Calculations with vdW-DF-C09 in SIESTA 5.4.2 were performed for one candidate at a time, to identify which of 11 crystals that contain sulfur has a minimum direct gap of 2.291 eV within 0.100 eV. The calculations used crystal structures that had been relaxed with PBEsol.

The mean atomic mass of each candidate, known beforehand, is listed below.

```
candidate,mean atomic mass (u)
Li2H6SeSO10 (P1),14.5
RbInS2 (I-42d),66.1
Na2H6SeSO10 (P1),16.2
MgZn4Se4S (R3m),63.4
KLaS2 (R-3m),60.5
CsLaS2 (R-3m),84.0
LaLuMgS4 (I4mm),66.6
Na2S (Pnma),26.0
Pb5Te2Se2S (R3m),148.1
Li2S (Pnma),15.3
Cd5Te4S (R3m),110.5
```

The choice of candidates relied on earlier results for crystals that contain sulfur, in which the minimum direct gap is mostly smaller where the mean atomic mass is higher. The search starts with MgZn4Se4S, which gives 1.627 eV. Too low. Moving to a lower mean atomic mass, the next candidate is Na2S (26.0 u), which yields 2.231 eV. For Na2S, the calculated value of 2.231 eV meets the target, and the search ends after two runs.